An elastic constant C33 of 470.0 GPa, to within 10.0 GPa, is sought among 13 crystals that contain titanium. Each candidate in turn is calculated with PET-OMat-S in UPET 0.3.1. Previous calculations give the mean nearest-neighbour distance for each of the candidates. These values are set out in the table that follows.

| candidate | structure | mean nearest-neighbour distance (Å) |
|---|---|---|
| TiAl2BiO6 | R3 | 1.9636 |
| HfTiCrN3 | I4mm | 2.0596 |
| TiVMnCo | P4mm | 2.5072 |
| Y3TiO6 | P-62m | 2.0670 |
| TiTa2Si2 | P4/mbm | 2.5247 |
| TiO2 | rutile | 1.9622 |
| Ti3CrN4 | P-6m2 | 2.0959 |
| SrTiBePb2 | P4/nmm | 2.8605 |
| TiNb3C2N2 | R3m | 2.1930 |
| Ti2PN | P4/mmm | 2.3314 |
| Ti3W5 | R32 | 2.6114 |
| Ti3AlRu2 | P4/mmm | 2.6670 |
| Ti2NbAlRu4 | R-3m | 2.6299 |

The choice is guided by earlier results for crystals that contain titanium: within that group, those with a larger mean nearest-neighbour distance mostly show a lower elastic constant C33.

Beginning with Ti2PN, the result is 376.4 GPa.

That falls short, so the next candidate is Y3TiO6, with a smaller mean nearest-neighbour distance of 2.0670 Å. The calculation gives 228.6 GPa.

The value for Y3TiO6 departs from the target, contrary to expectation from its mean nearest-neighbour distance. Other factors play a part, and the search proceeds. Since the result falls short of the target, TiO2 is chosen next for its smaller mean nearest-neighbour distance of 1.9622 Å. Its value is 466.6 GPa.

This is the crystal sought, as its value is close enough to 470.0 GPa.